The elastic constant C12 of 11 crystals that contain gallium is calculated one candidate at a time, with PET-MAD-S 1.6 in UPET, until one reaches 101.64 GPa within 4.00 GPa. For each candidate, the formation energy from earlier calculations is:

<table>
<tr><th>candidate</th><th>structure</th><th>formation energy (eV/atom)</th></tr>
<tr><td>Ga2InP3</td><td>I-4m2</td><td>-0.450</td></tr>
<tr><td>Al2Ga2B3As7</td><td>I-4m2</td><td>-0.160</td></tr>
<tr><td>ScGa6InN8</td><td>P-42m</td><td>-0.705</td></tr>
<tr><td>ScGaAu</td><td>P6_3mc</td><td>-0.812</td></tr>
<tr><td>GaAlP2</td><td>R3m</td><td>-0.630</td></tr>
<tr><td>AlGa4Sb5</td><td>I-4m2</td><td>-0.241</td></tr>
<tr><td>MgGa2As2</td><td>R-3m</td><td>-0.422</td></tr>
<tr><td>Sc2GaN3</td><td>P4/mmm</td><td>-1.504</td></tr>
<tr><td>BaNaGa3P4</td><td>P-43m</td><td>-0.211</td></tr>
<tr><td>Ga4GeSb2Se</td><td>I-42m</td><td>-0.259</td></tr>
<tr><td>Al2Ga3BiN6</td><td>P3m1</td><td>-0.654</td></tr>
</table>

The choice is guided by earlier results for crystals that contain gallium: a higher formation energy usually comes with a lower elastic constant C12. The first candidate is AlGa4Sb5, with an elastic constant C12 of 18.89 GPa. The result lies below the target, so ScGaAu is tried next, as its formation energy is lower (-0.812 eV/atom). It gives 99.55 GPa. The result is within the tolerance. This crystal is the one sought, found after two runs.